Calculations with LDA in Quantum ESPRESSO are used to find the biaxial strain in the (001) plane that gives ZnS (zinc blende) a mean nearest-neighbour distance of 2.299 Å, with a tolerance of 0.001 Å. Runs are available at 0, +0.8, +1.6 and +2.4 % and at no intermediate or further settings.

At 0 %, the first calculation gives 2.295 Å.

It is known that stretching a crystal usually moves its atoms apart. With the current value too low, this points to +0.8 % as the next setting. The run gave 2.299 Å.

Since this is close enough to 2.299 Å, the search is complete.